To find the strain along [110] under uniaxial stress at which GaN (zinc blende) attains a density of 6.000 g/cm³, within 0.004 g/cm³, we performed a series of LDA calculations with GPAW. Since runs are possible only at -1.6, -0.8, 0, +0.8 and +1.6 %, the answer is restricted to these values.

The first calculation, at 0 %, gives 6.043 g/cm³. It is known that stretching a crystal usually lowers its density. As the current result was too high, this pointed to +1.6 % as the next setting, and the run there gave 6.002 g/cm³. The result is thus within the tolerance, and the search concluded after two runs in total.